A search for density among crystals that contain niobium

Among 9 crystals that contain niobium, which one reaches a density of 5.15 g/cm³, within 0.09 g/cm³? Calculations with PBE+D3(BJ) in the unnamed plane-wave code go through them one at a time. The mean atomic mass of each candidate is already known and is listed below.

| candidate | structure | mean atomic mass (u) |
|---|---|---|
| NbCl5 | I4/m | 45 |
| NbWTeSe3 | P3m1 | 107 |
| Nb3WSe2S6 | P3m1 | 68 |
| NbSn3Te8 | P-6m2 | 122 |
| NbTe2 | Pa-3 | 116 |
| Nb2SeS3 | P3m1 | 60 |
| HfNb2SnS8 | P3m1 | 62 |
| YNbTe2Se2 | P-6m2 | 99 |
| NbPI | P-6m2 | 84 |

Among crystals that contain niobium, a higher mean atomic mass has mostly gone with a higher density in earlier results. That is used here to pick candidates.

First up is YNbTe2Se2, which gives 6.29 g/cm³. Above target. Next is NbPI, chosen for its lower mean atomic mass (84 u), and it gives 6.38 g/cm³. The value for NbPI drifted away from the target despite its mean atomic mass. So mean atomic mass is not all that matters, and the search carries on. Since the result is too high, the next candidate has a lower mean atomic mass. It is HfNb2SnS8, whose mean atomic mass is 62 u. The calculation gives 5.06 g/cm³. This is the crystal we were looking for, found after three runs.